Identification of a crystal of prescribed density among crystals of three elements

Calculations with r2SCAN+D3(BJ) in VASP were performed for one candidate at a time, in order to identify among 9 crystals of three elements one whose density is 8.58 g/cm³, within 0.20 g/cm³. The candidates are listed below together with their known mean atomic mass.

<table>
<tr><th>candidate</th><th>structure</th><th>mean atomic mass (u)</th></tr>
<tr><td>AlGaO3</td><td>Cmc2_1</td><td>28.94</td></tr>
<tr><td>W4Se5O3</td><td>Cm</td><td>98.18</td></tr>
<tr><td>GeSn3S8</td><td>P2/m</td><td>57.10</td></tr>
<tr><td>Ti2WS6</td><td>P-6m2</td><td>52.44</td></tr>
<tr><td>Hf4Se3S5</td><td>Cm</td><td>92.60</td></tr>
<tr><td>PtTeS</td><td>R3m</td><td>118.25</td></tr>
<tr><td>ZrSeS</td><td>P2_1/m</td><td>67.42</td></tr>
<tr><td>LiAuSb</td><td>half-Heusler</td><td>108.56</td></tr>
<tr><td>B6AsN5</td><td>P-6m2</td><td>17.48</td></tr>
</table>

In the search, use was made of the tendency, seen in earlier results for crystals of three elements, of a higher mean atomic mass to go mostly with a higher density. A value of 4.55 g/cm³ was obtained for the first candidate, Ti2WS6. Too low a result led to the choice of a crystal with a higher mean atomic mass, namely PtTeS (118.25 u), which yielded 9.07 g/cm³. According to a linear estimate, a mean atomic mass of about 111.12 u is required. The nearest candidate left is LiAuSb, at 108.56 u, which gave 8.54 g/cm³. The search was accordingly concluded, this crystal being the one that was looked for.